### Finding a crystal with a given static permittivity among crystals that contain fluorine

Question: which of 11 crystals that contain fluorine has a static permittivity of 19, within 1? The static permittivity is calculated for one candidate at a time with PBE+D3(BJ) in VASP 6.6.1. Candidates and their minimum direct gap from prior calculations:

```json
[
  {"candidate": "MgB2F8", "structure": "P-3m1", "minimum direct gap (eV)": 8.32},
  {"candidate": "BiTeF", "structure": "P6_3mc", "minimum direct gap (eV)": 1.38},
  {"candidate": "SbOF", "structure": "Pna2_1", "minimum direct gap (eV)": 3.68},
  {"candidate": "NaAsNF", "structure": "R3m", "minimum direct gap (eV)": 2.13},
  {"candidate": "PbF4", "structure": "I4/mmm", "minimum direct gap (eV)": 2.07},
  {"candidate": "SbOF", "structure": "Pnma", "minimum direct gap (eV)": 3.45},
  {"candidate": "SbOF", "structure": "P2_1/c", "minimum direct gap (eV)": 2.97},
  {"candidate": "TiSnF8", "structure": "Cmmm", "minimum direct gap (eV)": 3.63},
  {"candidate": "RbCdF3", "structure": "cubic perovskite", "minimum direct gap (eV)": 4.51},
  {"candidate": "ZrHfCl4F4", "structure": "P2", "minimum direct gap (eV)": 4.01},
  {"candidate": "RbZnF3", "structure": "cubic perovskite", "minimum direct gap (eV)": 4.99}
]
```

Earlier results for crystals that contain fluorine show that a larger minimum direct gap mostly goes with a lower static permittivity. This guides the choice of the next candidate.

First run on RbCdF3: 14.

A smaller minimum direct gap should raise the result. Candidate TiSnF8 (3.63 eV) gives 19.

This crystal meets the target within tolerance, found after two runs. End of search.